**Finding the biaxial strain in the (001) plane that gives Zr3HfO8 (P-4m2) the wanted band gap**

We look for the biaxial strain in the (001) plane that gives Zr3HfO8 (P-4m2) a band gap of 4.16 eV, within 0.02 eV. Each run is a PBE calculation in VASP. Pick the setting from this list: -1.5, -0.75, 0, +0.75 and +1.5 %. Other values cannot be run.

At 0 %, the first run gives 4.11 eV. This is too low. One run does not show which way to go. So we make a second run at -1.5 %. It gives 4.23 eV. A straight line through the last two points crosses the target near -0.62 %. The closest setting we can run is -0.75 %. It gives 4.17 eV. This is within the tolerance, so the search ends.